This search addresses the pressure at which MgZn2O3 (P3m1) attains a lattice parameter c of 7.9288 Å (tolerance 0.0060 Å), using Quantum ESPRESSO 7.5 at the PBE level. Runs could be performed at 0, 2, 4 and 6 GPa only.

The first run, at 0 GPa, gives 7.9697 Å. The value obtained so far was too high. Since pressure usually shortens the lattice parameters, the search was moved to 2 GPa, where 7.9280 Å was obtained.

The target of 7.9288 Å is thus met within the tolerance, and no further runs were required. If the runs are interpolated, exactly 7.9288 Å is reached at about 1.96 GPa.